Which of 14 films with (001) faces has an ionisation energy of 8.82 eV, to within 0.10 eV? To answer this, the ionisation energy is calculated for one candidate at a time, with WC in SIESTA. The table below lists the mean nearest-neighbour distance of each candidate, taken from earlier calculations.

\begin{tabular}{lrrr}
\hline
candidate & crystal structure & film & mean nearest-neighbour distance (Å) \\
\hline
Mg2PbSe3(001) & – & 9 Å, Mg at the surface & 2.863 \\
WPbO4(001) & I4\_1/a & 8.9 Å & 1.925 \\
Mg3Ge2O5(001) & – & 10 Å, Ge at the surface & 2.076 \\
LaNbO4(001) & I4\_1/a & 8.6 Å & 1.961 \\
Sr2PbSe3(001) & – & 9 Å, Sr at the surface & 3.043 \\
CO2(001) & P4\_12\_12 & 7.1 Å & 1.334 \\
Ba2PbSe3(001) & – & 9 Å, Ba at the surface & 3.085 \\
CrO2(001) & P4\_2/mnm & 5.8 Å & 1.756 \\
MgO(001) & – & 10 Å, Mg at the surface & 2.108 \\
La4Y2O9(001) & C2/m & 8.8 Å & 2.290 \\
Ba2SnO4(001) & I4/mmm & 6.7 Å & 2.294 \\
GeSnO4(001) & – & 8 Å, O at the surface & 1.904 \\
SnO2(001) & rutile & 4.8 Å & 2.004 \\
Ta3N5(001) & Cmcm & 10.2 Å & 1.951 \\
\hline
\end{tabular}

For films with (001) faces, previous results indicate that the ionisation energy is mostly lower where the mean nearest-neighbour distance is larger. The search makes use of this when choosing the next crystal. For the first candidate, La4Y2O9(001), the ionisation energy comes out at 4.80 eV. As the result lies below the target, the next choice is CrO2(001), with a smaller mean nearest-neighbour distance of 1.756 Å. It gives 6.10 eV. The result is below the target. We therefore move to a smaller mean nearest-neighbour distance and take CO2(001) (1.334 Å), which gives 8.84 eV. This crystal meets the requirement, and the search is complete.